# Tuning the lattice parameter a of H2C6S2I2O (P-1) by pressure

I ask at which pressure the lattice parameter a of H2C6S2I2O (P-1) reaches 6.60 Å, within 0.02 Å, and answer it with r2SCAN+D4 calculations in the unnamed code. Only the settings 0, 1.5, 3 and 4.5 GPa are open to calculation.

At 0 GPa the result is 6.92 Å.

With the value too high at this point, I use the fact that pressure usually shortens the lattice parameters. Accordingly I run 3 GPa next, which gives 6.59 Å.

That meets the target: at 3 GPa the value is 6.59 Å, after two runs in all.

By interpolating between the runs I estimate that exactly 6.60 Å is reached at about 2.91 GPa.